## Matching a wanted surface energy within films with (11-20) faces

This search looks among 12 films with (11-20) faces for one whose surface energy equals 1.856 J/m², within 0.060 J/m². Candidates are calculated one after the other with PBE in VASP 6.6.1. Earlier calculations provide the mean nearest-neighbour distance for every candidate, as shown in the following table.

| candidate | crystal structure | film | mean nearest-neighbour distance (Å) |
|---|---|---|---|
| Ga4CdAs4Se(11-20) | R3m | 4.1 Å | 2.439 |
| InNiCu(11-20) | P3m1 | 8.7 Å | 2.564 |
| LiCuCl2(11-20) | P3m1 | 5.8 Å | 2.290 |
| KScTeS(11-20) | R3m | 6.1 Å | 2.738 |
| AlIn2As3(11-20) | P3m1 | 6.4 Å | 2.565 |
| Al2Ga3P5(11-20) | R3m | 5.8 Å | 2.357 |
| TaSiC2(11-20) | R3m | 8.0 Å | 1.913 |
| MgCd4Se5(11-20) | R3m | 8.7 Å | 2.607 |
| Al5SbAs3P(11-20) | R3m | 4.1 Å | 2.413 |
| TaN(11-20) | WC type | 7.4 Å | 2.152 |
| GaInN2(11-20) | P3m1 | 6.8 Å | 1.961 |
| Ca2N(11-20) | R-3m | 5.4 Å | 2.249 |

For films with (11-20) faces, earlier results indicate that the surface energy is mostly lower where the mean nearest-neighbour distance is larger. The search uses this to decide which candidate to try.

1. The first crystal to be calculated is Al5SbAs3P(11-20), and the result is 0.512 J/m².
2. The result is below the target. The search therefore moves to a crystal with a smaller mean nearest-neighbour distance, GaInN2(11-20) (1.961 Å), which gives 1.187 J/m².
3. The last result falls short of the target, so TaSiC2(11-20) is calculated next, with a smaller mean nearest-neighbour distance of 1.913 Å. It gives 1.818 J/m².

That meets the target of 1.856 J/m² within the tolerance, and the search stops after three runs.